The aim of this search is to find the strain along [100] under uniaxial stress at which the volume per atom of KTlO (C2/m) reaches 22.88 Å³, within 0.02 Å³. Each run is a PBEsol calculation in VASP. Calculations are possible at -0.8, 0, +0.8 and +1.6 %. Settings in between these values are not covered.

At +1.6 %, the first calculation gives 23.20 Å³. Because stretching a crystal usually gives it more volume, and the value so far is too high, the workflow moves to 0 %. This run gives 22.99 Å³. From the last two runs, a linear estimate puts the target at about -0.84 %. The run is made at -0.8 %, the nearest available setting, and gives 22.88 Å³. That is close enough to the target of 22.88 Å³, and the search stops after three runs.